## Searching over the pressure for a wanted band gap in In2Se3 (P6_1)

We look for the pressure that brings the band gap of In2Se3 (P6_1) to 0.807 eV (tolerance 0.006 eV), calculating with LDA in Quantum ESPRESSO. Calculations can be done at 0, 0.5, 1, 1.5 and 2 GPa and at no other setting.

Run one is at 0 GPa and yields 0.838 eV.

We started at the end of the range, and the result came out too high. That leaves settings on one side only. Next is 0.5 GPa, which gives 0.811 eV.

This meets the target, and we stop.